For In2SiGeO7 (Cm), the biaxial strain in the (010) plane is sought at which the band gap equals 2.52 eV to within 0.01 eV. The calculations employ RPBE+D3 and were run in VASP. All calculations start from structures that had previously been relaxed with PBEsol. The available settings are limited to -2, -1, 0, +1 and +2 %, and calculations at intermediate values are not possible.

The initial run was made at 0 % and produced 2.69 eV. The result lies above the target. Since one run alone does not indicate the direction of change, a further calculation was performed at +1 %. It gave 2.61 eV.

A straight line through the last two runs reaches the target at about +2.1 %. The nearest available setting is +2 %, which gave 2.52 eV. The tolerance is met, and the search is accordingly closed.